Search over biaxial strain in the (001) plane for a wanted mean nearest-neighbour distance of MgZn3O4 (I-42m)

It was to be found at which biaxial strain in the (001) plane the mean nearest-neighbour distance of MgZn3O4 (I-42m) comes to 1.995 Å, within 0.001 Å. For this, calculations were run with SevenNet-l3i5 in SevenNet. The answer has to be looked for among -1.5, 0, +1.5 and +3 %, since runs are possible at these settings only.

The search was started at −1.5 %, where 1.990 Å was obtained.

Because the result so far was too low and stretching a crystal usually moves its atoms apart, 0 % was chosen next. It gave 1.995 Å.

The target of 1.995 Å is met within the tolerance, so no further runs were needed.